### Which of the crystals of three elements has the wanted volume per atom?

We have 9 crystals of three elements and want one with a volume per atom of 62.55 Å³, within 0.60 Å³. The volume per atom is calculated for one candidate at a time, with PBEsol using GPAW 26.7.0. The mean atomic mass is already known for every candidate and is listed in the table below.

| candidate | structure | mean atomic mass (u) |
|---|---|---|
| AlPSe4 | I-4 | 62.31 |
| RbKBa6 | P-6m2 | 118.57 |
| Ti3Ta4C7 | Cm | 67.96 |
| CeIr2P2 | P4/nmm | 117.30 |
| SiCO4 | Cc | 17.35 |
| GeSn2C | I2_12_12_1 | 80.52 |
| Mo5SiB2 | I4/mcm | 66.18 |
| LaNi3Cu2 | P6/mmm | 73.68 |
| In2AuCl3 | P-3m1 | 88.83 |

Among crystals of three elements, earlier results show a general pattern: where the mean atomic mass is higher, the volume per atom is mostly larger as well. This helps guide the search. We begin with In2AuCl3. Its volume per atom comes out as 26.16 Å³. That is too low, so the next candidate should have a higher mean atomic mass: RbKBa6, at 118.57 u. It gives 62.94 Å³. That is close enough to 62.55 Å³, and the search ends with this crystal.